At what strain along [11-20] under uniaxial stress does Te (P3_121) reach a transverse strain of -0.23 %, to within 0.04 %? To find out, we run LDA calculations in CP2K 2026.2 at several settings. The set of settings that can be run is fixed to -1.5, -0.75, +0.75 and +1.5 %.

To begin, we calculate at -1.5 %. The result is 0.42 %. The result so far is too high. Since a crystal that is stretched in one direction usually shrinks across it, the next run moves to -0.75 %, which gives 0.22 %. From the last two runs, a linear estimate lands at about +0.94 %. The closest setting we have is +0.75 %. There the value is -0.21 %. Since the value is within the tolerance, the workflow stops at this point.